Which of 10 crystals that contain silver reaches an elastic constant C11 of 146.05 GPa, within 6.00 GPa? We answer this with PET-OMAD-S in UPET 0.3.1, calculating one candidate at a time. The table below shows the volume per atom of each candidate, as found in earlier calculations.

```
candidate  structure  volume per atom (Å³)
MgAg       CsCl type                 17.65
AlAg        I4_1/amd                 16.12
Mg3Ag13         P4mm                 16.84
Al3InAg4       P-6m2                 17.04
LiAgCl2       P4/mmm                 19.05
NaAg2SbS4      I-42m                 24.52
Cu2AgPd       P4/mmm                 13.48
CuAgRu          I4mm                 13.79
MgAgPdSn       F-43m                 17.43
CuAgPdBi        P3m1                 18.40
```

In earlier results, crystals that contain silver whose volume per atom is larger mostly show an elastic constant C11 that is lower. The choice of candidates relies on this.

For CuAgRu, the first candidate, the calculation yields 265.59 GPa. Since the value is too high, we move to a larger volume per atom and calculate LiAgCl2 (19.05 Å³), which yields 62.79 GPa. From a straight line through the last two points, the target lies at a volume per atom near 16.89 Å³. The nearest remaining crystal, Mg3Ag13 at 16.84 Å³, returns 128.31 GPa. The last two results, joined by a straight line, point to a volume per atom of about 16.24 Å³. Of the candidates left, AlAg lies closest with 16.12 Å³. It gives 142.37 GPa. With this result inside the tolerance, the search is complete.